Problem: which of 9 crystals of space group P3m1 has a lattice parameter a of 3.9331 Å, within 0.0400 Å? The lattice parameter a is calculated for one candidate at a time with PBE+D3(BJ) in SIESTA. For every candidate, the mean atomic mass is known in advance:

```
candidate   mean atomic mass (u)
SiC                           20
MgCdTeS                       74
CdI2                         122
Zn4S3O                        47
Zn2Cd2SeS3                    66
In2CS                         68
GaAlN2                        31
ZnHgSeS                       94
Ga3InTeSe3                    86
```

For crystals of space group P3m1, a higher mean atomic mass mostly goes with a larger lattice parameter a, as earlier results show. We use this to choose.

Starting with SiC, the calculation gives a lattice parameter a of 3.0878 Å.

Too low, then. Next is Ga3InTeSe3, whose mean atomic mass of 86 u is higher, and it yields 3.9353 Å.

That result matches the target of 3.9331 Å, and the search stops after two runs.